### The defect formation energy across point defects in crystals that contain aluminium and the search for a target value

We ask which of 13 point defects in crystals that contain aluminium has a defect formation energy of 1.37 eV, within 0.30 eV, and calculate the defect formation energy one candidate at a time with rev-vdW-DF2 in VASP 6.6.1.

Each candidate already has a calculated outward shift of the neighbours, shown in the table.

```
candidate	crystal structure	defect	mean outward shift of neighbours (Å)
AlSe	C2/m	Al vacancy, cell of 35 atoms	-0.42
ScAlCl6	R3	Al-on-Sc antisite, cell of 32 atoms	-0.14
Al4Se3S	Cm	Al-on-S antisite, cell of 32 atoms	0.39
AlHO2	Cmc2_1	O vacancy (4-fold site), cell of 31 atoms	-0.03
Al2Te3	R3	Te vacancy (site 3 of 4), cell of 29 atoms	-0.38
AlPSe4	I222	Se-on-P antisite, cell of 36 atoms	0.23
AlBN2	Cm	B vacancy, cell of 31 atoms	0.23
AlBiSb2Te5	P3m1	Sb-on-Te antisite (site 4 of 5), cell of 36 atoms	-0.06
AlB3N4	Pm	B vacancy (site 3 of 3), cell of 31 atoms	0.24
Al2CdSnO6	P-3m1	O vacancy (next to 3 Al), cell of 29 atoms	-0.04
Al2GaBN4	Pm	N vacancy (next to 4 Al), cell of 31 atoms	-0.01
Al2PN	R3m	P vacancy, cell of 51 atoms	-0.22
AlB2N3	Cm	B vacancy, cell of 35 atoms	0.22
```

Among point defects in crystals that contain aluminium, a larger outward shift of the neighbours mostly goes with a higher defect formation energy, according to earlier results. The search uses this to pick the next candidate.

For the N vacancy in Al2GaBN4, the first candidate, we obtain a defect formation energy of 5.54 eV. The result exceeds the target. We therefore pick the Te vacancy in Al2Te3, whose outward shift of the neighbours is smaller at -0.38 Å, and obtain 2.35 eV. Since the value lies above the target, we choose a smaller outward shift of the neighbours and calculate the Al vacancy in AlSe (-0.42 Å), which gives 1.36 eV. This crystal is the one the search looks for, so it ends here.